Finding the biaxial strain in the (001) plane that gives MgZnO2 (P4/mmm) a desired band gap

Using Quantum ESPRESSO 7.5 with PBEsol, we looked for the biaxial strain in the (001) plane at which MgZnO2 (P4/mmm) attains a band gap of 1.72 eV, accepting results within 0.02 eV. Runs are available at -1.2, 0, +1.2 and +2.4 % and at no other settings.

A first run at 0 % returns 1.58 eV. The value lies below the target. With only one point we cannot tell the direction, so we tried +2.4 % next and obtained 1.33 eV.

The linear estimate based on the last two runs is about -1.3 %. Running at -1.2 %, the nearest setting on offer, gives 1.72 eV. This meets the target of 1.72 eV within the tolerance, which concludes the search.